### Finding the right pressure for a chosen lattice parameter c in WMo3Te8 (Imm2)

For WMo3Te8 (Imm2), the aim is a lattice parameter c of 6.065 Å, within 0.007 Å. The question is what pressure gets there, and r2SCAN+rVV10 calculations in VASP answer it. Here the choice is restricted: a run can be set up at 0, 1.5, 3, 4.5 and 6 GPa, but nowhere else.

A first calculation is made at 0 GPa. It returns 6.143 Å.

The result so far is too high, and physics points the way: pressure usually shortens the lattice parameters. Moving accordingly to 1.5 GPa gives 6.102 Å.

By a linear estimate from the last two runs, the target lies near 2.9 GPa. The run at 3 GPa, the nearest setting available, gives 6.063 Å.

With that, the target of 6.065 Å is met within the tolerance after three runs.